# Na2SrSnO4 (P-6m2): setting the density through the choice of strain along [0001] under uniaxial stress

The question is at which strain along [0001] under uniaxial stress the density of Na2SrSnO4 (P-6m2) reaches 3.929 g/cm³, within 0.004 g/cm³. I approached it with PBE calculations in VASP. Calculations can only be run at the following settings: -1.6, -0.8, 0, +0.8 and +1.6 %.

At 0 %, the calculation gives 3.967 g/cm³. Because stretching a crystal usually lowers its density, and the current value is too high, the appropriate next step is +0.8 %. The run there gives 3.947 g/cm³. A straight line through the last two runs reaches the target at about +1.52 %. The nearest available setting is +1.6 %, which gave 3.926 g/cm³. That is close enough to the target of 3.929 g/cm³, and the search concludes after three runs.